**Matching a wanted band gap among crystals of space group I-42m**

Among 14 crystals of space group I-42m, one is sought whose band gap is 2.073 eV, within 0.100 eV. Each candidate is calculated in turn, using PBE in CP2K. The crystal structures had been relaxed with PBEsol before these calculations. The candidates and their known values of mean atomic mass are shown below.

```
candidate   mean atomic mass (u)
NaAg2PS4                   49.74
NaLaTi2O6                  35.36
ZrHf2NbO8                  55.76
LaScAl2O6                  33.38
TiAl2PbO6                  40.50
HfTiNb2O8                  45.01
MnAu2GeS4                  81.22
HfAl2PbO6                  53.56
MnTl2GeTe4                130.84
CaRu2PbO6                  54.54
KAg2PS4                    51.76
Tl2CdGeTe4                138.03
LiAg2PS4                   47.74
CaLi2GeO4                  23.82
```

For crystals of space group I-42m, a higher mean atomic mass mostly goes with a smaller band gap. The search uses this as a guide. The first candidate is TiAl2PbO6. Its band gap comes out as 0.906 eV. This is too low. So the next candidate should have a lower mean atomic mass. It is CaLi2GeO4, with a mean atomic mass of 23.82 u. It gives 4.344 eV. By a linear estimate, the target needs a mean atomic mass of about 34.84 u. Among the remaining crystals, NaLaTi2O6 is closest (35.36 u). It gives 2.074 eV. That matches the target. No further crystal needs to be checked.